For TaNbVN3 (P3m1), the biaxial strain in the (0001) plane is varied until the density reaches 9.707 g/cm³ within 0.030 g/cm³, with each run calculated by PBE in VASP 6.6.1. At settings other than 0, +1.2, +2.4 and +3.6 %, no runs could be done.

We start at 0 %, which gives 9.914 g/cm³.

Up to this point the value was too high. It is known that stretching a crystal usually lowers its density, so the search moved to +2.4 % and obtained 9.525 g/cm³.

The last two runs give a linear estimate of about +1.3 %. The nearest setting to this is +1.2 %, where the result is 9.717 g/cm³.

The difference from the target is within the tolerance, and the search was complete after three runs.